In this exercise I search 12 crystals of space group R-3m for a refractive index of 2.316, within 0.040, calculating one candidate at a time with PBE in VASP.

For each candidate, the band gap is known from earlier work, and I collect the values in the following table.

```
candidate	band gap (eV)
MgCN2	3.7
Na2BrCl	4.2
NaYbTe2	1.3
CsLi6BiO6	1.5
KBiO2	0.9
RbNaF2	5.6
Cs2Al2S3O	2.3
KNaF2	5.9
Na2Sn2O3	1.5
LaCuO2	2.5
CsNaF2	5.5
NaYbS2	2.4
```

Earlier results for crystals of space group R-3m show that those with a larger band gap mostly have a lower refractive index. I use this to choose the next candidate. I start with RbNaF2. The calculation gives 1.425. This is too low, so I take a crystal with a smaller band gap next: Na2Sn2O3, whose band gap is 1.5 eV. It gives 2.313. This is the crystal I was looking for, so the search ends after two runs.